Among 13 crystals that contain aluminium, a crystal with an electronic permittivity of 3.2, within 0.2, was sought. Candidates were calculated one after another with PBE in ABINIT. Values of the minimum direct gap, taken from earlier calculations, were available for all candidates and are listed below.

```
candidate          minimum direct gap (eV)
Al5InN6 (P31m)                         2.9
Al5GaN6 (P31m)                         3.6
AlP (zinc blende)                      3.1
AlB2N3 (Imm2)                          3.3
Al5InP6 (P31m)                         2.1
ScAlGaN3 (Imm2)                        2.1
ScAl2GaN4 (Pm)                         3.3
NaAlH4 (I4_1/a)                        4.7
Al4AsP3 (P-4m2)                        1.5
AlN (zinc blende)                      4.0
ScAlGa2N4 (P3m1)                       2.4
Al2AsP (Cm)                            1.7
ScAl2GaN4 (Cm)                         3.2
```

In earlier results for crystals that contain aluminium, those with a larger minimum direct gap had mostly shown a lower electronic permittivity. The candidates were selected on this basis. The search started with Al5InP6, for which the result was 8.6. A result that high called for a larger minimum direct gap. The next candidate, NaAlH4, with a minimum direct gap of 4.7 eV, gave 3.2. The result matched the target of 3.2 within the tolerance, so this crystal was the one sought.